**The strain along [100] under uniaxial stress required for a prescribed volume per atom in B2PN (Amm2)**

The aim is to find the strain along [100] under uniaxial stress at which the volume per atom of B2PN (Amm2) equals 10.191 Å³ to within 0.010 Å³. I use PET-MAD-S 1.6+D3(BJ) calculations carried out with UPET 0.3.1. Calculations were feasible at -4.5, -3, -1.5 and 0 % and at no other setting.

The initial run at -1.5 % gives a value of 10.378 Å³. At this point my result was too high. It is known that stretching a crystal usually gives it more volume, so the next setting I chose was -3 %, and it yielded 10.287 Å³. A straight line through the last two runs reaches the target at about -4.6 %. The nearest available setting is -4.5 %, which gives 10.193 Å³. This is close enough to 10.191 Å³ to meet the tolerance, and I stopped there.